Among 12 crystals of space group R3m that contain germanium, one with a minimum direct gap of 1.074 eV (tolerance 0.040 eV) is wanted. Candidates are calculated singly with LDA in SIESTA.

Known values of volume per atom from earlier calculations are collected here for all candidates.

```
candidate   volume per atom (Å³)
GeSb2Te3Se                28.605
Si9Ge                     20.178
Si3Ge5                    21.590
GeBiSbSe4                 25.438
Si6Ge                     20.212
Ge2TeS                    22.617
SiGe                      21.137
GeBiSbS4                  22.496
GeSnTeS                   24.829
GeSb2Te4                  30.051
ScGeBiTe4                 29.328
Si9Ge5                    20.748
```

Previous results for crystals of space group R3m that contain germanium show volume per atom and minimum direct gap moving in opposite directions in most cases, with a larger volume per atom usually paired with a smaller minimum direct gap. This guides the selection.

Starting with Si3Ge5, we obtain a minimum direct gap of 0.651 eV. Too low. The next candidate, Si9Ge, has a smaller volume per atom of 20.178 Å³ and gives 1.325 eV. The last two results, on a straight line, reach the target at a volume per atom of about 20.704 Å³. We take Si9Ge5 (20.748 Å³), the nearest remaining, and get 0.883 eV. The value falls short. Si6Ge, with a smaller volume per atom of 20.212 Å³, is tried next and gives 1.250 eV. The search ends here without a match. The results so far and the search rule put the wanted crystal at a volume per atom between 20.212 Å³ and 20.748 Å³, but none of the untried candidates falls in that range. The closest result was that of Si6Ge, at 1.250 eV.